The question is this. At which share of P replaced by As does the density of states near the Fermi level of Fe3NiP2 (Pmn2_1) reach 0.863 states/eV per atom, within 0.008 states/eV per atom? Calculations with PBEsol in VASP will answer it. Runs are possible at 0, 25, 50, 75 and 100 %, and at no other setting.

At 25 %, the starting point, the value is 0.722 states/eV per atom. The result lies too low. A single run cannot tell us the direction. A second run at 0 % gives 0.707 states/eV per atom. The direction was wrong. We reverse and try 75 %, which yields 0.862 states/eV per atom. The result is close enough to 0.863 states/eV per atom. The search is complete after three runs.